**Searching films with (11-20) faces for a given electron affinity**

Which of these 14 films with (11-20) faces has an electron affinity of 3.70 eV, within 0.07 eV? Each candidate is calculated in turn, with vdW-DF-cx in SIESTA. Structures: relaxed first with PBEsol, a separate method.

We start from known values. Earlier calculations give the following band gap for the candidates:

```
candidate         crystal structure             film  band gap (eV)
MgS2(11-20)                    R-3m            3.9 Å          1.789
SnC(11-20)                 wurtzite  3.5 Å, H-capped          3.884
Li2NbBiO6(11-20)                R-3           10.4 Å          0.841
InN(11-20)                 wurtzite            5.3 Å          0.435
AlAuTe2(11-20)                  R3m            4.5 Å          1.991
AlInO3(11-20)                   R3c           10.3 Å          1.848
Al2AsP(11-20)                   R3m           15.8 Å          1.038
SnPbSeS(11-20)                  R3m            4.2 Å          1.343
InAgO2(11-20)                  R-3m            4.9 Å          0.692
Ga2PN(11-20)                    R3m            5.3 Å          0.697
CdPbSeS(11-20)                  R3m            8.2 Å          1.304
LiNbO3(11-20)                   R3c            7.7 Å          2.803
MgZn2CdS4(11-20)                R3m            3.9 Å          3.120
GaInSb2(11-20)                  R3m            8.9 Å          0.717
```

Among films with (11-20) faces, earlier results link the two properties. When the band gap is larger, the electron affinity is mostly smaller. The choice follows this. The first candidate is AlInO3(11-20). Its electron affinity comes out at 4.82 eV. The last result is too high. So a crystal with a larger band gap is next: LiNbO3(11-20), with 2.803 eV. It gives 4.27 eV. A straight line through the last two results puts the target at a band gap of about 3.793 eV. Of the candidates left, SnC(11-20) comes nearest, at 3.884 eV. It gives 1.60 eV. Draw a straight line through the last two results. The target falls at a band gap of roughly 3.034 eV. Next: MgZn2CdS4(11-20), with 3.120 eV. It gives 3.00 eV. After four runs, no crystal was found. The wanted crystal should have a band gap from 2.803 eV to 3.120 eV. This follows from the results and from the rule that guided the search. None of the remaining candidates falls in that window. The nearest value came from LiNbO3(11-20): 4.27 eV.